The task is set for AlGa3SbAs3 (Cm). At which strain along [001] under uniaxial stress does its transverse strain come to 0.3 %, within 0.1 %? Calculations with GFN1-xTB in tblite are used to answer this. Only the settings -1.6, -0.8, +0.8 and +1.6 % are available for runs.

A first run at +0.8 % gives −0.2 %.

−1.6 % is chosen next. The reason is that the current value is too low and a crystal that is stretched in one direction usually shrinks across it. The run at −1.6 % gives 0.5 %.

By a linear estimate, about −0.91 % is needed. This is rounded to −0.8 %. There, 0.2 % is obtained.

This lies within the tolerance of the target. The search is finished after three runs.